**Which of the crystals of three elements has the desired bulk modulus**

The target is a bulk modulus of 66 GPa, with a tolerance of 8 GPa, and the candidates are 14 crystals of three elements. Their bulk modulus is calculated one by one with PBEsol in the unnamed code.

The volume per atom of each candidate, known from earlier calculations, is listed in the table below.

| candidate | structure | volume per atom (Å³) |
|---|---|---|
| Cu2AgRh | Heusler | 13.215 |
| CoRuSi2 | P4/mmm | 11.411 |
| AlIrO4 | I4_1md | 9.722 |
| SrHfP2 | R-3m | 21.858 |
| ScGaO3 | R3 | 11.014 |
| CrMo3N4 | P-6m2 | 9.329 |
| AlAgSi | P4/nmm | 16.751 |
| Ge3Sn2C | P3m1 | 22.261 |
| MgCr2O4 | spinel | 10.315 |
| TiCuMo | P4/nmm | 14.186 |
| Ti2BrN | P-6m2 | 13.149 |
| AlGaBi2 | R3m | 31.899 |
| Mg2Pt3O8 | P6_3mc | 11.321 |
| Ga3Sb2P | I-4m2 | 25.506 |

For crystals of three elements, it is known from earlier results that the volume per atom and the bulk modulus mostly move in opposite directions: those with a larger volume per atom tend to have a lower bulk modulus. This served as a guide in choosing.

As a starting point, Mg2Pt3O8 is calculated, giving a bulk modulus of 138 GPa. The value exceeds the target, and the search therefore moves to a larger volume per atom. For AlAgSi, with a volume per atom of 16.751 Å³, the result is 87 GPa. Since the result lies above the target, the next candidate should have a larger volume per atom. This is SrHfP2, with 21.858 Å³, and its calculation gives 84 GPa. As this is above the target, the next candidate is Ge3Sn2C, whose volume per atom of 22.261 Å³ is larger. Its calculation yields 69 GPa. This crystal is therefore the one that was sought, found after four runs.